For Cu2HgSiSe4 (I-4), a density of 6.283 g/cm³ is targeted, with a tolerance of 0.004 g/cm³. The biaxial strain in the (001) plane is varied, and each setting is calculated with MACE-MPA-0+D3(BJ) in MACE. Runs could be carried out at -2.4, -1.6, -0.8 and 0 % and at no other setting.

Starting at 0 %, the calculation returns 6.199 g/cm³. The last result was too low. The correction follows from the fact that stretching a crystal usually lowers its density. The next run was made at −0.8 %. This gave 6.224 g/cm³.

A straight line through the last two runs reaches the target at about −2.69 %. The nearest available setting is −2.4 %, which gives 6.284 g/cm³. With this result, the target of 6.283 g/cm³ is met within the tolerance. The search is complete.